**Finding the pressure that gives Rb2S (antifluorite) a chosen mean nearest-neighbour distance**

Our goal: tune the pressure until the mean nearest-neighbour distance of Rb2S (antifluorite) comes to 3.183 Å, to within 0.010 Å. Each run is a revPBE+D3(BJ) calculation done in CP2K. The list of possible settings is short: 0, 2, 4, 6 and 8 GPa. Nothing outside that list can be run.

We begin at 0 GPa, which gives 3.374 Å. Here the physics tells us where to go: pressure usually brings the atoms closer together. Our value is too high, so we step to 2 GPa and get 3.266 Å. Putting a straight line through the last two results puts the target at roughly 3.5 GPa. The closest setting is 4 GPa, and there we get 3.190 Å. We can stop here. The run at 4 GPa gives 3.190 Å, close enough to 3.183 Å, and the search took three runs.